Selecting from crystals of space group Pmmm that contain silver by density

The task is to find, among 12 crystals of space group Pmmm that contain silver, a crystal whose density is 8.59 g/cm³, within 0.30 g/cm³. Each candidate is calculated in turn with PBE as implemented in VASP.

As a guide, the known values of the mean atomic mass are listed below for each candidate.

| candidate | mean atomic mass (u) |
|---|---|
| Ga2Co3Ag3 | 79.98 |
| In6Ni5Ag | 90.85 |
| Rb3K3Ag2O2 | 62.14 |
| AgGeB4 | 37.29 |
| TaCuAgPt | 136.86 |
| Fe2Co3Ag3 | 76.51 |
| Fe2CoAg | 69.62 |
| Ta2AgAu | 166.69 |
| NiCuAgPt | 106.30 |
| Ga2Fe3Ag3 | 78.82 |
| Y2Zn8InAg | 76.96 |
| Ba2LaAg3O7 | 65.32 |

Among crystals of space group Pmmm that contain silver, a higher mean atomic mass has mostly gone together with a higher density in earlier results, and the choice of candidates is guided by this. The first candidate is TaCuAgPt, with a density of 14.03 g/cm³. With the result above the target, we continue with Ga2Co3Ag3, whose mean atomic mass is lower at 79.98 u. It gives 9.12 g/cm³. From the last two results, a linear estimate suggests a mean atomic mass of about 73.84 u. We therefore calculate Fe2Co3Ag3, whose mean atomic mass of 76.51 u is the closest left, and obtain 9.22 g/cm³. The calculation for Fe2Co3Ag3 does not follow the rule of thumb, since the result moves away from the target. Other factors besides the mean atomic mass matter, so we continue. With the result above the target, we continue with Ba2LaAg3O7, whose mean atomic mass is lower at 65.32 u. It gives 6.61 g/cm³. Because this is too low, the search moves to Fe2CoAg, a crystal with a higher mean atomic mass of 69.62 u. Its result is 8.71 g/cm³. This crystal matches the target of 8.59 g/cm³ within the tolerance and is the one that was looked for.